This search covers 8 films with (001) faces, and the aim is an electron affinity of 4.236 eV within 0.070 eV. Candidates are calculated one by one with PBE in Quantum ESPRESSO 7.5. For each candidate, the band gap is already known from earlier calculations:

```
candidate,crystal structure,film,band gap (eV)
TlBr(001),rock salt,13.5 Å,2.687
SnSe(001),rock salt,9.0 Å,0.353
AgReO4(001),I4_1/a,8.7 Å,2.440
Ba2SnO4(001),I4/mmm,6.7 Å,2.153
TiNbO4(001),P2_1/c,5.1 Å,0.148
LiAlO2(001),P4_12_12,4.7 Å,3.495
BaAgO2(001),Cmcm,4.4 Å,0.224
MgS(001),rock salt,7.8 Å,2.750
```

The choice draws on earlier results for films with (001) faces: those with a larger band gap mostly show a smaller electron affinity.

The first candidate is BaAgO2(001), with an electron affinity of 4.046 eV.

This is too low, so a crystal with a smaller band gap is next: TiNbO4(001), with 0.148 eV. It gives 4.244 eV.

Here the search stops, since this crystal meets the target within the tolerance.